Runs with PBE in VASP are used to find the strain along [100] under uniaxial stress at which ZrHfO4 (P-4m2) reaches a transverse strain of 0.806 %. A deviation of up to 0.070 % is accepted. We can run at -2, -1, +1 and +2 %. No other settings are possible.

We start at -1 %. The result is 0.371 %. So far the result is too low. Since a crystal that is stretched in one direction usually shrinks across it, the next run uses -2 %. The result is 0.759 %. This result meets the target. The search stops after two runs.